Calculations with GLLB-SC in GPAW are used to find at which biaxial strain in the (0001) plane the band gap of Zn3HgS4 (P3m1) comes to 1.83 eV, within 0.01 eV. The structures used here had been relaxed beforehand with r2SCAN. Runs could be performed at -2, -1, 0, +1 and +2 % and at no other settings.

A first calculation at 0 % gives 1.87 eV.

Since the value is too high and a single run gives no direction, a second one follows at -2 %, yielding 1.77 eV.

A straight line through the last two runs reaches the target at about -0.8 %. The nearest available setting is -1 %, which gives 1.83 eV.

Since this is within the tolerance of the target value, the search was complete after three runs.